We have 11 crystals that contain selenium and want one whose maximum zone-centre phonon frequency without LO shift is 371 cm⁻¹, give or take 10 cm⁻¹. We calculate the maximum zone-centre phonon frequency without LO shift for one candidate after another with PET-OMat-S in UPET.

Earlier calculations already give the volume per atom of each candidate, so we list them here.

| candidate | structure | volume per atom (Å³) |
|---|---|---|
| Mg2Zn3SeS4 | R3m | 22.031 |
| ZnSnSeS | P4/mmm | 22.191 |
| Hg2SeS | Cm | 28.902 |
| V2PSe | P-6m2 | 14.545 |
| CdPb4Te4Se | R3m | 32.916 |
| Sn7Te3Se3S | Cm | 29.997 |
| ZnAl4As4Se | R3m | 23.584 |
| ZnAlSbSe | R3m | 27.099 |
| Ge6Te5Se | Cm | 27.672 |
| CdCu2SnSe3S | Cm | 24.375 |
| LiIn2AgSe4 | I-4 | 28.024 |

Among crystals that contain selenium, a larger volume per atom mostly goes with a lower maximum zone-centre phonon frequency without LO shift, judging by earlier results. That guides our choice here.

First up is Ge6Te5Se. It comes out at 185 cm⁻¹. Too low. We move to a smaller volume per atom and take V2PSe, whose volume per atom is 14.545 Å³. It gives 364 cm⁻¹. That is the one we want, so we stop the search after two runs.